## Target volume per atom for AlGa2In2Sb5 (C222_1): a scan over share of Ga replaced by B

At which share of Ga replaced by B does AlGa2In2Sb5 (C222_1) have a volume per atom of 26.61 Å³, to within 0.20 Å³? We address this with r2SCAN calculations in VASP 6.6.1. Only the settings 0, 25, 50, 75 and 100 % were available for the runs.

At 0 %, the calculation yields 31.45 Å³.
Since the first setting lies at one end of the range, a result that is too high leaves only one side open. The search moves to 25 %. This run gives 30.15 Å³.
The last two runs suggest, on a straight line, a setting of about 93 %. The closest available choice is 100 %, which gives 26.62 Å³.
The tolerance is met, and the search stops after three runs.